# Target band gap among crystals of three elements

The aim was to find which of 12 crystals of three elements had a band gap of 3.25 eV, within 0.10 eV. The band gap was calculated for one candidate at a time with RPBE in GPAW 26.7.0. Relaxation of the structures had been done with PBE, ahead of the calculations listed here.

The candidates, with their mean atomic mass as already known:

| candidate | structure | mean atomic mass (u) |
|---|---|---|
| Cu6SiSn | Pmm2 | 66 |
| AlPtW6 | Pm-3 | 166 |
| Si3GeO8 | C2 | 24 |
| GaAsO4 | P3_121 | 35 |
| Ta2ZnGe | Pmmm | 125 |
| Al4GaAs5 | I-4 | 55 |
| VCo2Si | Heusler | 49 |
| Mg4Te3S | P-4m2 | 64 |
| AlCo2Cu | P3m1 | 52 |
| Li6MnCl8 | Fm-3m | 25 |
| Zr3Ge3N8 | R3 | 43 |
| CaPb2Cl6 | I4/mmm | 74 |

Among crystals of three elements, earlier results had shown that the band gap was mostly smaller where the mean atomic mass was higher. The candidates were picked with this in mind.

The search began with AlCo2Cu, which gave 0.00 eV.

Being too low, the result pointed to a lower mean atomic mass. Si3GeO8 (24 u) was calculated next and gave 4.84 eV.

A linear estimate from the last two results pointed to a mean atomic mass of about 33 u. The nearest remaining candidate was GaAsO4 (35 u), which gave 3.23 eV.

This crystal met the target within the tolerance, so the search ended here.